Pressure required for a given lattice parameter c of Ni2SBr2O (Pmm2)

For Ni2SBr2O (Pmm2), the pressure is varied until the lattice parameter c equals 7.598 Å within 0.030 Å. Each run uses rev-vdW-DF2 in VASP. The available settings are restricted to 0, 1.5, 3 and 4.5 GPa.

Run 1 is made at 0 GPa. Result: 7.874 Å. With the result too high, the search turns to the side indicated by physics: pressure usually shortens the lattice parameters. Accordingly, 3 GPa is run next and returns 7.425 Å. A straight line through the two latest results gives about 1.8 GPa. The nearest setting that can be used is 1.5 GPa. It gives 7.609 Å. With this result inside the tolerance of the target, the search is complete.